For AlGa2In2Sb5 (C222_1), we search for the share of Ga replaced by B that brings the density to 5.378 g/cm³, within 0.010 g/cm³. Each run uses r2SCAN in VASP 6.6.1. Only the settings 0, 25, 50, 75 and 100 % are available for a run, and the search stays within them.

Starting at 100 %, we find 5.533 g/cm³. The search starts at the end of the available range, but the value there is too high. As a result, every remaining candidate lies on one side, and 75 % comes next. It yields 5.502 g/cm³. Still not far enough, so the search moves further to 25 %, which gives 5.372 g/cm³. This lies within the tolerance, so the search stops after three runs. An interpolation between the runs places exactly 5.378 g/cm³ at about 27.3 %.